This section determines the pressure at which the change in volume per atom of ScB2 (P6/mmm) reaches −6.2 %, within 0.3 %, using PBEsol calculations in VASP. Calculations are available only at the settings 5, 10, 15 and 20 GPa.

Starting at 20 GPa, the calculation returns −8.2 %.
The value from the first run, made at the end of the available range, is too low. The search accordingly moves to the settings that remain on one side, beginning with 10 GPa, which gives −4.5 %.
A linear estimate from the last two results places the target near 14.6 GPa. The closest setting available, 15 GPa, yields −6.4 %.
With the result inside the tolerance, the search is complete after three runs.